Question: which of 13 crystals that contain selenium has a band gap of 4.0 eV, within 0.1 eV? The band gap is calculated for one candidate at a time with TASK in VASP 6.6.1. The crystal structures were relaxed beforehand with HSE06+D3. The table gives the known mean atomic mass of each candidate.

| candidate | mean atomic mass (u) |
|---|---|
| Se2C (Cmce) | 56.7 |
| Se2C (Pbcn) | 56.7 |
| Sb2TeSe2 (R3m) | 105.8 |
| Bi4Sb2Se3 (P-3m1) | 146.3 |
| AsSe2 (C2) | 77.6 |
| Al2Se5 (C2/m) | 64.1 |
| Se2C (P4_2/mnm) | 56.7 |
| Bi4P2Se3 (P-3m1) | 126.1 |
| SeCO (R3m) | 35.7 |
| Zr3HfSe12 (Cm) | 87.5 |
| PH2SeC8F3 (P-1) | 17.7 |
| Se2C (rutile) | 56.7 |
| H4SeCN2 (Pmc2_1) | 15.4 |

For crystals that contain selenium, mean atomic mass and band gap have mostly moved in opposite directions in earlier results: a higher mean atomic mass, a smaller band gap. Candidates are picked accordingly. Run 1: PH2SeC8F3. Result 1.9 eV. Since the value is below the target, H4SeCN2 follows, with its lower mean atomic mass of 15.4 u. It gives 4.0 eV. This crystal meets the target within tolerance, found after two runs. End of search.